Using HISS in the unnamed code, we look for the share of B replaced by Al at which the density of B2AsP (P-4m2) equals 3.9 g/cm³ to within 0.1 g/cm³. Keep in mind that calculations are available only at 0, 25, 75 and 100 %, so the answer has to be one of these settings.

The calculation at 100 % comes out at 3.1 g/cm³. A value that is too low at an extreme setting leaves only one direction open. Accordingly, 75 % was examined next, and it gave 3.3 g/cm³. Since the last step helped but did not reach the target, we push on to 0 % and get 4.3 g/cm³. From the last two runs, a linear estimate gives roughly 30 %. The closest available choice is 25 %, where we find 3.9 g/cm³. That is within the tolerance, which ends the search after four runs.